# Screening crystals of space group R-3m for a specified volume per atom

Exercise: which of 13 crystals of space group R-3m has a volume per atom of 17.153 Å³, within 0.600 Å³? The volume per atom is calculated with PBEsol in VASP 6.6.1, one candidate at a time. The table below lists the mean atomic mass of each candidate, known in advance.

| candidate | mean atomic mass (u) |
|---|---|
| ZnGeN2 | 41.5 |
| Ba10Br4N5Cl | 89.9 |
| Sr3Nb2O8 | 44.4 |
| TiMoC2 | 42.0 |
| Zr2AlRh4Sb | 92.9 |
| NaN3 | 16.3 |
| Hf2BO | 95.9 |
| MgSn2As2 | 82.3 |
| Hf5GeN8 | 76.9 |
| Ga4Cl7 | 47.9 |
| LuY2B6 | 46.4 |
| Ru3Sn2 | 108.1 |
| Zr7Co6 | 76.3 |

For crystals of space group R-3m, earlier results show that those with a higher mean atomic mass mostly have a larger volume per atom, so the choice follows mean atomic mass.

Candidate 1 is Zr2AlRh4Sb, which gives 16.214 Å³. The result is below the target, so we move to a higher mean atomic mass and take Hf2BO, at 95.9 u. Result: 12.600 Å³. With Hf2BO, the result departs from the target despite the rule of thumb. Mean atomic mass is therefore not everything, and we proceed. Since the value is too low, Ru3Sn2 follows, its mean atomic mass being higher at 108.1 u. It yields 17.355 Å³. This is the one looked for. It agrees with 17.153 Å³ within the tolerance.